This study addressed the biaxial strain in the (110) plane required for a volume per atom of 24.422 Å³ in GaAlAs2 (P-4m2), within 0.080 Å³. The volume per atom was calculated with PBE using VASP. Only the settings -3, -1.5, 0, +1.5 and +3 % were available for the calculations.

At 0 %, the initial run resulted in 23.649 Å³. It is known that stretching a crystal usually gives it more volume. As the current value was too low, +1.5 % was tried next and yielded 24.037 Å³. A straight line through the last two runs reached the target at about +3.0 %. The nearest available setting, +3 %, gave 24.404 Å³. The target of 24.422 Å³ was thus met within the tolerance, and no further runs were made.